Here the question is which of 12 crystals of space group Cm reaches a minimum direct gap of 1.0 eV, within 0.1 eV. We answer it by calculating one candidate after another with PBE in CP2K.

Earlier calculations supply the volume per atom for all candidates, and the table below lists them.

<table>
<tr><th>candidate</th><th>volume per atom (Å³)</th></tr>
<tr><td>Sc2InBN4</td><td>14.4</td></tr>
<tr><td>Al5GaAsP5</td><td>21.4</td></tr>
<tr><td>Sc3GaN4</td><td>13.1</td></tr>
<tr><td>AlIn3O6</td><td>12.9</td></tr>
<tr><td>InGe2SbTe5</td><td>32.9</td></tr>
<tr><td>Ga2InBN4</td><td>11.3</td></tr>
<tr><td>LuAlGa2O6</td><td>12.2</td></tr>
<tr><td>Al2InN3</td><td>12.4</td></tr>
<tr><td>LiSbSe2</td><td>24.6</td></tr>
<tr><td>Ge4SnTe5</td><td>30.1</td></tr>
<tr><td>YAlGa4N6</td><td>12.6</td></tr>
<tr><td>ZrTa2HgO8</td><td>13.6</td></tr>
</table>

The search draws on a trend among crystals of space group Cm: in earlier results, those with a larger volume per atom mostly show a smaller minimum direct gap. First in line is Ge4SnTe5, with a calculated minimum direct gap of 0.3 eV. The value lies below the target, and LiSbSe2, with a smaller volume per atom of 24.6 Å³, comes next. The calculation yields 0.2 eV. For LiSbSe2, the value moves the wrong way despite its volume per atom, which shows the limits of the rule of thumb. The search continues. Since the value is too low, the search moves to Sc2InBN4, whose volume per atom is smaller at 14.4 Å³. Its result is 0.7 eV. The result falls short of the target. We turn to a crystal with a smaller volume per atom, Ga2InBN4 with 11.3 Å³, and obtain 1.1 eV. This matches the target of 1.0 eV, and the search stops after four runs.